The biaxial strain in the (010) plane is sought at which NbWMo2S8 (Imm2) has a volume per atom of 17.46 Å³ within 0.02 Å³. Each run is a PBE+D3(BJ) calculation in the unnamed plane-wave code. Calculations are available only at -0.5, 0, +0.5 and +1 %.

At 0 %, the first result is 17.60 Å³. Because stretching a crystal usually gives it more volume, a value that is too high calls for a move to -0.5 %. That setting gives 17.45 Å³.

The result is within the tolerance, so the search stops here, after two runs. Interpolation between the runs puts exactly 17.46 Å³ at about -0.467 %.